Which pressure gives Sr2MoO4 (I4/mmm) a lattice parameter a of 3.874 Å, within 0.003 Å? Runs with PET-OMAD-S in UPET 0.3.1 are carried out until this is settled. Only the settings 0, 2, 4 and 6 GPa can be used in the calculations.

The first run, at 4 GPa, gives 3.849 Å. Because the current value is too low and pressure usually shortens the lattice parameters, the setting is moved accordingly. The run at 0 GPa gives 3.880 Å. The target lies between the results at 0 GPa and 4 GPa, so the next run is made at 2 GPa, between them. It gives 3.864 Å. The search ends without a setting that meets the tolerance. Between the neighbouring settings 0 GPa and 2 GPa the result passes the target of 3.874 Å, yet both results lie outside the tolerance. The best available is 0 GPa, which gives 3.880 Å, and a straight-line estimate puts the target at about 0.7 GPa.